We screen 10 crystals that contain cadmium for a band gap of 1.658 eV, allowing 0.090 eV, with sequential MS2 calculations in VASP. The geometries stem from an earlier relaxation at the LDA level.

All candidates come with a known mean atomic mass, given in the following table.

| candidate | structure | mean atomic mass (u) |
|---|---|---|
| ZnCdSe2 | R3m | 84 |
| Cd2Hg2SeS3 | Pmm2 | 100 |
| Cs2CdSe2O6 | R-3m | 57 |
| Be2Cd2SeS3 | Pmm2 | 52 |
| Ga2CdAs2 | Cmmm | 80 |
| Cd4Pt | Ccce | 129 |
| MgZn4CdO6 | R3 | 41 |
| Zn4CdSnO6 | R3 | 49 |
| Zn2Cd2SeS3 | Pmm2 | 66 |
| Mg2Cd2SeS3 | Pmm2 | 56 |

The choice of candidates follows a trend seen in earlier results for crystals that contain cadmium. In these, a higher mean atomic mass usually comes with a smaller band gap.

Our first calculation, for Ga2CdAs2, gives 0.000 eV. The result lies below the target, which points to Zn4CdSnO6 with its lower mean atomic mass of 49 u. It yields 1.652 eV. With this result inside the tolerance, the search identifies this crystal and concludes after two runs.